The aim is to identify, among 8 crystals of space group C222_1, a crystal whose effective hole mass is 0.24 mₑ within 0.06 mₑ. Candidates are calculated sequentially with PBEsol, using VASP.

Earlier calculations give the following values of band gap for the candidates.

| candidate | band gap (eV) |
|---|---|
| NaLiGa2Se4 | 1.892 |
| MgZnHgTe3 | 0.829 |
| NaLiAl2O4 | 4.055 |
| NaLiAl2S4 | 3.437 |
| MgZnCdS3 | 2.007 |
| NaLiAl2Se4 | 2.524 |
| Na2ZnSnO4 | 1.700 |
| SiCO4 | 6.438 |

Earlier results show that for crystals of space group C222_1 the effective hole mass is mostly larger when the band gap is larger. The choice of candidates follows this trend. The first candidate is SiCO4, with a calculated effective hole mass of 1.92 mₑ. Since the value exceeds the target, the search moves to a smaller band gap and takes NaLiAl2S4 (3.437 eV). Its result is 1.07 mₑ. The result is too high. The next candidate therefore has a smaller band gap: Na2ZnSnO4, at 1.700 eV, which gives 1.26 mₑ. The value for Na2ZnSnO4 runs counter to the rule of thumb and moves away from the target. Factors other than the band gap evidently contribute, and further candidates are examined. With the value too high, the next choice is MgZnHgTe3, whose band gap of 0.829 eV is smaller. The calculation gives 0.22 mₑ. This lies within the tolerance, which identifies this crystal as the one sought.